Finding the thickness of a hydrogen-capped film with (110) faces that gives GeSn (zinc blende) a chosen band gap

Which thickness of a hydrogen-capped film with (110) faces gives GeSn (zinc blende) a band gap of 0.86 eV within 0.05 eV? Runs with PBE in VASP answer this. Calculations can be run at 4.4, 6.6, 8.8 and 11 Å and at no other settings.

The first run, at 11 Å, gives 0.31 eV. With the value from the extreme setting too low, the search moves inward to 6.6 Å, which gives 0.85 eV. The search is complete after two runs, as this result lies within tolerance.